### Matching a target bulk modulus within a set of crystals of three elements

Which of 13 crystals of three elements has a bulk modulus of 145.3 GPa (tolerance 6.0 GPa)? Candidates are evaluated sequentially with PET-OMAD-S in UPET. From earlier calculations, the candidates have the following mean nearest-neighbour distances:

```
candidate	structure	mean nearest-neighbour distance (Å)
LaIn2N3	P-3m1	2.388
Li2AlAg	F-43m	2.699
In5Sb2As3	I-4m2	2.700
Rb3I2Br	P4/mmm	3.672
YGa2N3	I-4m2	2.022
CaMg7Ge4	P-43m	2.775
KCu4S3	P4/mmm	2.421
Rb4ClF3	Pm-3m	2.979
Zn6TeSe5	R3	2.456
Pd4Si3Ge	Pm	2.446
Y2Sc3N5	R-3m	2.296
RuWSi	half-Heusler	2.495
In3AsP2	Imm2	2.559
```

For crystals of three elements, a lower bulk modulus is mostly found together with a larger mean nearest-neighbour distance, according to earlier results. Candidates are chosen accordingly.

The first candidate, In3AsP2, gives a bulk modulus of 61.0 GPa. The value falls short of the target. Y2Sc3N5, whose mean nearest-neighbour distance is smaller at 2.296 Å, is calculated next. It gives 182.6 GPa. Assuming a straight line through the last two results, the target lies at a mean nearest-neighbour distance of about 2.377 Å. LaIn2N3 (2.388 Å) is closest and yields 149.2 GPa. This is the crystal that was sought, and the search ends.